This study addressed the biaxial strain in the (001) plane required for a maximum zone-centre phonon frequency without LO shift of 586.1 cm⁻¹ in WO3 (ReO3 type), within 0.5 cm⁻¹. The maximum zone-centre phonon frequency without LO shift was calculated with PBEsol using CP2K. Only the settings 0, +0.8, +1.6 and +2.4 % were available for the calculations.

We started at 0 % and obtained 592.1 cm⁻¹.

With the first result too high at an end of the available range, all remaining candidates lay on a single side. +0.8 % was tried next and gave 589.2 cm⁻¹.

A straight line through the last two runs reached the target at about +1.66 %. The nearest available setting, +1.6 %, gave 586.3 cm⁻¹.

This met the target of 586.1 cm⁻¹ within the tolerance, completing the search after three runs.